## Finding the biaxial strain in the plane normal to [001] at which TiO2 (anatase) reaches a target shortest interatomic distance

This section determines which biaxial strain in the plane normal to [001] brings the shortest interatomic distance of TiO2 (anatase) to 1.954 Å within 0.004 Å, using PBE in the unnamed code. Calculations are available only at -3.66, 0, +0.75 and +2.46 %.

The search starts at 0 %, where the result is 1.946 Å. It is known that stretching a crystal usually moves its atoms apart. Given a result that is too low, the search continued with +0.75 %, which gave 1.956 Å. The value falls within the tolerance, which ends the search after two runs. An interpolation between the calculated points puts exactly 1.954 Å at about +0.600 %.